Finding the biaxial strain in the (001) plane that gives W4Se7S (Cm) its target mean nearest-neighbour distance

We want the biaxial strain in the (001) plane at which the mean nearest-neighbour distance of W4Se7S (Cm) comes to 2.499 Å, give or take 0.001 Å. Calculations with PBE+D3(BJ) in VASP should tell us. For this study, runs are limited to -3, -2, -1 and 0 %, with nothing in between.

We start at 0 % and get 2.503 Å.

So far the result is too high. We know that stretching a crystal usually moves its atoms apart, so that points to −2 % as the next setting. It gives 2.493 Å.

The straight line through the two most recent runs hits the target around −0.8 %. At −1 %, the nearest available setting, we get 2.499 Å.

Close enough to the target of 2.499 Å, so we are done after three runs.